## Searching crystals that contain magnesium for a wanted density

We search 12 crystals that contain magnesium for a density of 2.8 g/cm³, within 0.1 g/cm³, and calculate the density for one candidate at a time with PET-OMAD-S in UPET 0.3.1.

Before the search, we collect the known mean atomic mass of every candidate in a table.

```
candidate             mean atomic mass (u)
SrMg2 (P6_3/mmc)                     45.41
MgCd (Pmma)                          68.36
MgZnS2 (I-42d)                       38.45
Na8MgIn3Pb4 (P-6m2)                  86.34
MgHg3Te2S2 (P3m1)                   118.17
Mg2VGaP4 (I-4)                       36.65
Mg4TeSeS2 (Cmmm)                     45.99
Mg2Si (antifluorite)                 25.56
MgTiO3 (R-3)                         24.03
Lu2Mg3Sc (P-3m1)                     77.97
MgGeAs2 (P3m1)                       61.69
Mg2ZnTe2S (P3m1)                     66.88
```

The choice follows a trend from earlier results. In crystals that contain magnesium, the density is mostly higher when the mean atomic mass is higher.

1. We begin the search with Na8MgIn3Pb4. Its density comes out as 4.8 g/cm³.
2. Since the last value is too high, the next candidate is Mg4TeSeS2, with a lower mean atomic mass of 45.99 u. We obtain 3.8 g/cm³.
3. This is above the target, so we pick a crystal with a lower mean atomic mass next: Mg2Si, with a mean atomic mass of 25.56 u. It gives 2.0 g/cm³.
4. The last two results suggest, by a straight line, a mean atomic mass of about 34.64 u for the target. Among the candidates left, Mg2VGaP4 (36.65 u) is nearest, and its result is 2.8 g/cm³.

The search stops here, after four runs, because this crystal meets the target closely enough.